The target was a net spin moment per atom of 2.018 μB, within 0.009 μB, for Fe3Ni (Cu3Au type), to be reached by choosing the thickness of a film with (111) faces. The calculations were done with PBE in SIESTA. All crystal structures came from an earlier relaxation with PBEsol. The calculations could be set up only at the following settings: 4, 6, 8 and 10 Å.

The first calculation was done at 6 Å and gave 2.180 μB.

The result lay above the target, and a second point was needed to find the direction. At 10 Å the value was 2.018 μB.

Since this lay within the tolerance, the search was complete.